**Which of the crystals of four elements meets a target band gap**

Target: a band gap of 1.349 eV, within 0.070 eV. Candidates: 10 crystals of four elements. Method: WC in Elk 10.4.9, one candidate per run. Before these calculations, all structures had been relaxed with PBEsol. Each candidate's mean atomic mass is known in advance and listed below.

```
candidate,structure,mean atomic mass (u)
TiNbCN,P3m1,41.7
Na2Li2SO,R-3m,18.0
Al2In2Sb3As,Cmm2,90.5
HfTi2CN2,P-3m1,52.4
HfNbWN3,Imm2,82.9
AlGaAsP,R3m,50.7
AlGaIn2Sb4,Cm,101.7
Hf2CoCuSn2,P3m1,119.5
BaSrTi2O6,Imm2,41.7
AlGa2AsP2,P3m1,50.5
```

Within crystals of four elements, earlier results indicate that the band gap is mostly smaller where the mean atomic mass is higher. This guides which candidate comes next. First calculated is Al2In2Sb3As: 0.205 eV. A lower mean atomic mass should raise the result, so AlGa2AsP2 (50.5 u) follows and gives 1.379 eV. This crystal fits the target, and no further candidates are needed.